The question addressed is which biaxial strain in the (010) plane brings the density of PdPtSi2 (Cc) to 9.733 g/cm³, within 0.010 g/cm³. Answers are obtained from MACE-MPA-0 calculations carried out in MACE 0.3.16. Within this study, a crystal can be evaluated at 0, +1, +2 and +3 % only.

The first run, at 0 %, gives 9.931 g/cm³. The result up to this point is too high. Given that stretching a crystal usually lowers its density, the setting +2 % is examined next. It gives 9.730 g/cm³. The result lies within the tolerance, so the search is concluded. Interpolating between the calculated points, the setting for exactly 9.733 g/cm³ is estimated at about +1.97 %.